**Biaxial strain in the (0001) plane as a means of fixing the elastic constant C33 of Zn2TeS (R3m)**

For Zn2TeS (R3m), the biaxial strain in the (0001) plane is sought that gives an elastic constant C33 of 104.78 GPa, with a tolerance of 0.60 GPa. All runs use PBEsol in Quantum ESPRESSO 7.5. Only the settings 0, +0.75, +1.5 and +2.25 % are available for the calculations.

At +0.75 % the first result is 112.24 GPa. Too high. To learn which direction lowers it, the next run is at +1.5 %, which gives 108.39 GPa. Drawing a straight line through the two latest results puts the target near +2.20 %, so the next run is at +2.25 %. It gives 104.69 GPa. This is within the tolerance, and the search ends.